The question is which of 13 crystals with the bcc structure has a Fermi velocity of 8.289 ×10⁵ m/s, within 0.300 ×10⁵ m/s. We calculate the Fermi velocity for one candidate at a time, with rev-vdW-DF2 in VASP. The following table gives, for each candidate, the mean nearest-neighbour distance as found in earlier calculations.

\begin{tabular}{lr}
\hline
candidate & mean nearest-neighbour distance (Å) \\
\hline
Ag & 2.8229 \\
Rb & 4.8096 \\
Mo & 2.7235 \\
Nb & 2.8594 \\
Ru & 2.6256 \\
Mn & 2.4005 \\
V & 2.5777 \\
W & 2.7388 \\
Cr & 2.4430 \\
Li & 2.9816 \\
Co & 2.4079 \\
Cu & 2.4814 \\
Fe & 2.4310 \\
\hline
\end{tabular}

The choice is guided by earlier results for crystals with the bcc structure. In those, crystals with a larger mean nearest-neighbour distance mostly show a higher Fermi velocity.

Run 1: Co, which gives 3.069 ×10⁵ m/s. That is too low, so a crystal with a larger mean nearest-neighbour distance is next: Li, with a mean nearest-neighbour distance of 2.9816 Å. It gives 8.373 ×10⁵ m/s. This value matches the target of 8.289 ×10⁵ m/s, so the crystal is the one sought, and we stop here.